For Zn5TeSe3S (Imm2), the biaxial strain in the (001) plane is sought at which the density equals 5.37 g/cm³ to within 0.01 g/cm³. The density is calculated with LDA using SIESTA. The accessible settings are limited to -1.5, 0, +1.5 and +3 %, and the answer is therefore confined to these values.

The series began at 0 %, with a result of 5.32 g/cm³. The present result is too low, and because stretching a crystal usually lowers its density, the appropriate side of the range is clear. The next run, at -1.5 %, returned 5.38 g/cm³. The target is thus met within the tolerance, and the search concludes. For a result of exactly 5.37 g/cm³, interpolation between the runs indicates about -1.25 %.